This section determines the share of As replaced by Ge at which the lattice parameter c of TaAs2 (C2/m) equals 7.7667 Å to within 0.0020 Å, using PBEsol calculations in VASP. Within the present scheme, calculations are possible exclusively at 0, 4.17, 8.33 and 12.5 %.

At 12.5 %, the first calculation yields 7.7970 Å. The search began at an extreme of the available settings. The value obtained there was too high, which leaves only settings on one side. Of these, 8.33 % is taken next and gives 7.7732 Å. The last step went in the right direction but not far enough. The next run, at 4.17 %, further along, gives 7.7663 Å. This value meets the target of 7.7667 Å within the tolerance, and no further run is needed. From interpolation between the calculated points, a value of exactly 7.7667 Å corresponds to about 4.41 %.

The following table collects all runs described above, in chronological order.

```
share replaced (%)	c (Å)
12.5	7.7970
8.33	7.7732
4.17	7.7663
```